We calculate the mean nearest-neighbour distance of 11 crystals of space group P-6 one after another, with r2SCAN in VASP, until one lands within 0.020 Å of 2.432 Å.

The following list shows the mean atomic mass, known for all candidates.

```
candidate     mean atomic mass (u)
Ta2NbP3                      91.29
Pt6SiSn2                    159.55
TaWCN                        97.70
V3B3N8                       21.24
TiTa2Nb2MoN6                 64.63
NbVC2                        41.97
Ta2Nb2RuMoN6                 69.06
Pt6SiGe2                    149.31
ZrPd12Si3Ge2                 88.77
TaNbC2                       74.47
Mg4AsBr4Cl                   52.72
```

The choice follows a trend seen in earlier results for crystals of space group P-6. Those with a higher mean atomic mass mostly have a larger mean nearest-neighbour distance.

1. We start with Pt6SiSn2. Its mean nearest-neighbour distance comes out as 2.524 Å.
2. The result exceeds the target. We move to a lower mean atomic mass and pick Pt6SiGe2 (149.31 u), which gives 2.466 Å.
3. That is too high, so the next candidate has a lower mean atomic mass: Ta2NbP3, at 91.29 u. It gives 2.430 Å.

The result matches the target of 2.432 Å within the tolerance. This is the crystal the search looks for.